# Tuning the density of AlInAsP (Pmm2) by share of As replaced by Sb

Calculations with PBE, carried out in VASP, are used to find the share of As replaced by Sb at which AlInAsP (Pmm2) has a density of 4.15 g/cm³, to within 0.01 g/cm³. At settings other than 0, 33.3, 66.7 and 100 %, no runs could be done.

The calculation at 66.7 % serves as a starting point and gives 4.33 g/cm³. The value lies above the target. To establish the direction of change, a further run is made at 0 %, which yields 4.15 g/cm³. This result is close enough to the target of 4.15 g/cm³, so the search stops here, after two runs in total.